### Finding the biaxial strain in the (0001) plane that gives ZrS2 (CdI2 type) a chosen density

The goal is the biaxial strain in the (0001) plane at which ZrS2 (CdI2 type) has a density of 4.021 g/cm³, to within 0.007 g/cm³. Each run uses PET-OMat-S+D3(BJ) in UPET. The choice of setting is limited to -1.5, -1, -0.5 and 0 %.

Start at 0 %. This gives 3.940 g/cm³.
Current value: too low. Because stretching a crystal usually lowers its density, we move to -1 %. Result: 4.005 g/cm³.
The last step went the right way, but not far enough. We go further, to -1.5 %, and get 4.040 g/cm³.
No setting meets the target of 4.021 g/cm³. The neighbouring settings -1.5 % and -1 % bracket it, but neither result is within the tolerance. The closer one is -1 %, with 4.005 g/cm³. A straight line between the two results reaches 4.021 g/cm³ at about -1.23 %.